This search finds the share of P replaced by As that gives InP (zinc blende) a lattice parameter a of 6.0374 Å, within 0.0100 Å. Each run is a PBEsol calculation in VASP 6.6.1. Calculations are available only at 0, 25, 50, 75 and 100 %.

The search starts at 25 %, which gives 5.9306 Å. One run cannot show the direction for a value below the target. A run at 50 % is added and gives 5.9829 Å.

The linear estimate from the last two runs is about 76 %. The closest setting available is 75 %, which gives 6.0398 Å. The value falls within the tolerance, and no further runs are needed.